I want the thickness of a film with (100) faces at which Nb2C (Pnma) has a mean nearest-neighbour distance of 2.164 Å, to within 0.002 Å. The runs are PET-MAD-S 1.6 calculations in UPET. The settings available to me are 5.4, 10.9, 16.3 and 21.7 Å, and no others.

I start at 10.9 Å, which gives 2.148 Å. Too low, and the direction is unknown after one run. Second run at 21.7 Å: 2.164 Å. Close enough to 2.164 Å. I stop the search after two runs.